Which of 8 crystals of three elements has a maximum zone-centre phonon frequency without LO shift of 233.12 cm⁻¹, within 10.00 cm⁻¹? We calculate the maximum zone-centre phonon frequency without LO shift with PBE in VASP, one candidate at a time. For each candidate, the mean nearest-neighbour distance is already known from earlier calculations. The values are collected in the following table.

```
candidate  structure  mean nearest-neighbour distance (Å)
ZnSnN2           R3m                                 2.06
AlGa4Sb5        Imm2                                 2.69
GaInS2        P4/mmm                                 2.74
NaCuHg         P-6m2                                 2.85
ScIn3N4        Pm-3m                                 2.33
ZrTiSi2         Pmm2                                 2.71
GaInP2         P-4m2                                 2.45
CsKF2         P4/mmm                                 2.91
```

For crystals of three elements, earlier results point to an opposite trend: a larger mean nearest-neighbour distance mostly means a lower maximum zone-centre phonon frequency without LO shift. That trend guides our choice.

We begin with AlGa4Sb5, which gives 305.62 cm⁻¹. The value lies above the target, so we turn to NaCuHg, whose mean nearest-neighbour distance of 2.85 Å is larger. It comes out at 149.82 cm⁻¹. From a straight line through the previous two results, the target should sit at a mean nearest-neighbour distance near 2.76 Å. The best match left is GaInS2, whose mean nearest-neighbour distance is 2.74 Å, and it gives 230.83 cm⁻¹. That makes this crystal the one we wanted, and the search is done.